For Mn3Al6NiCu2 (P2/m) we ask which pressure gives a change in volume per atom of -1.2 % within 0.2 %. The answer comes from a series of PBE calculations carried out in VASP 6.6.1. We can only run the calculation at the following settings: 1.5, 3, 4.5 and 6 GPa.

At 4.5 GPa, the starting point, the result is -3.2 %. Too low. With only one point we do not yet know which way to move, so we run at 3 GPa and get -2.2 %. Drawing a straight line through the last two points, we expect the target at about 1.5 GPa. At 1.5 GPa, the nearest setting we can use, the result is -1.1 %. Since this lies within the tolerance, we stop here.